The question is at which pressure the mean nearest-neighbour distance of InN (wurtzite) reaches 2.1566 Å, within 0.0010 Å. Calculations with r2SCAN in VASP answer it. The permitted settings are 0, 1.5, 3 and 6 GPa. Runs at other settings are not possible.

The first run, at 0 GPa, gives 2.1636 Å. It is known that pressure usually brings the atoms closer together. The value reached so far is too high. The next run therefore uses 3 GPa. Its result is 2.1488 Å.

The last two runs define a straight line. It meets the target at about 1.4 GPa. At 1.5 GPa, the nearest setting, the value is 2.1561 Å. This is close enough to the target. No further runs are needed.